Sought here is a crystal among 10 crystals of space group P-3m1 that contain platinum with a degree of spin polarisation near the Fermi level of 47.5 %, within 3.0 %. Values come from PBE in VASP, one candidate at a time.

Known values of the mean nearest-neighbour distance, from earlier calculations, for each candidate:

| candidate | mean nearest-neighbour distance (Å) |
|---|---|
| FePt5 | 2.703 |
| Fe5Pt | 2.541 |
| CrPtSe2 | 2.626 |
| Co2NiPt3 | 2.578 |
| FePt2 | 2.650 |
| Fe3Co2Pt | 2.471 |
| MnPtTe2 | 2.799 |
| NiCu3Pt2 | 2.597 |
| FePtSe2 | 2.623 |
| FeNi2Pt | 2.522 |

For crystals of space group P-3m1 that contain platinum, a larger mean nearest-neighbour distance has mostly gone with a lower degree of spin polarisation near the Fermi level in earlier results. The choice is guided by that. With FeNi2Pt as the starting point, the result is 66.5 %. Too high. Turning to a larger mean nearest-neighbour distance, the next candidate is NiCu3Pt2 (2.597 Å), which gives 49.2 %. This crystal is the one sought, matching 47.5 %. The search ends after two runs.